This workflow looks for the thickness of a film with (10-10) faces that brings the density of states near the Fermi level of IrSn (NiAs type) to 0.456 states/eV per atom, with a tolerance of 0.004 states/eV per atom. The calculations use PBEsol in VASP. No run can be made at settings other than 3.5, 6.9, 10.4 and 13.8 Å.

At 6.9 Å, the first calculation gives 0.482 states/eV per atom. This is above the target, and a single run does not show which way to move, so a second run is made at 3.5 Å. It gives 1.050 states/eV per atom. The last step went the wrong way, so the next run is at 13.8 Å, on the other side. It gives 0.459 states/eV per atom. This result is within the tolerance, so the search ends here.